## Which strain along [1-100] under uniaxial stress brings BP (P6_3/mmc) to the target volume per atom?

Here we search for the strain along [1-100] under uniaxial stress at which the volume per atom of BP (P6_3/mmc) equals 15.68 Å³ to within 0.01 Å³, using GFN1-xTB in tblite. The workflow supports runs at -1, -0.5, 0, +0.5 and +1 % and at no other settings.

The first run, at +0.5 %, gives 15.76 Å³. So far the result is too high. We know that stretching a crystal usually gives it more volume, and that points the search toward 0 %. The run with 0 % gave 15.71 Å³. From a straight line through the two latest points, the target should lie near -0.30 %. At -0.5 %, the nearest available setting, we get 15.68 Å³. That is inside the tolerance for a target of 15.68 Å³, so we stop after three runs.